IrSi (Pnma): finding the share of Ir replaced by Co that gives a chosen volume per atom

This section determines the share of Ir replaced by Co at which IrSi (Pnma) attains a volume per atom of 13.216 Å³, with a tolerance of 0.100 Å³. All runs use LDA in SIESTA. The available runs are limited to 0, 25, 50 and 100 %.

Starting at 50 %, we obtain 12.515 Å³. With the value below the target, a probe at 0 % follows. It returns 13.857 Å³. A straight line through the last two runs reaches the target at about 24 %. The nearest available setting is 25 %, and it gives 13.150 Å³. This lies within the tolerance. The search ends here.

The complete sequence of runs is given in the table that follows. Each row corresponds to one run, in chronological order.

```
share replaced (%),volume per atom (Å³)
50,12.515
0,13.857
25,13.150
```